**Which of the crystals of three elements has the wanted minimum direct gap**

Which of these 12 crystals of three elements has a minimum direct gap of 2.4 eV, within 0.1 eV? To find out, we calculate the minimum direct gap candidate by candidate, with PBEsol in GPAW. Earlier calculations provide the formation energy of every candidate, which we collect here.

```
candidate  structure  formation energy (eV/atom)
BaBeSe2         P3m1                       −0.87
Cs2HgI4         P2_1                       −1.25
ScTaO4         P-4m2                       −3.13
Cs3I2Br         C2/m                       −1.78
HfPbO3          P4mm                       −2.55
ZnGeN2          R-3m                        0.07
Cu2ICl          P3m1                       −0.30
Ge2OF5          C2/m                       −2.21
KInF4          I-4m2                       −2.49
Cs2HgBr4        P2_1                       −1.41
Na5InS4       P2_1/m                       −1.04
Ge3Sn3N8         P-6                        0.07
```

To choose among the candidates, we use a trend seen in earlier results for crystals of three elements: those with a higher formation energy mostly show a smaller minimum direct gap.

We begin with Cu2ICl, which gives 0.4 eV.

This is too low, so we turn to a crystal with a lower formation energy: Ge2OF5, whose formation energy is −2.21 eV/atom. It gives 3.7 eV.

From a linear estimate based on the last two runs, the target should lie at a formation energy near −1.46 eV/atom. The closest candidate left is Cs2HgBr4, with −1.41 eV/atom. Its result is 2.4 eV.

Since this falls within the tolerance, this crystal is the answer, found after three runs.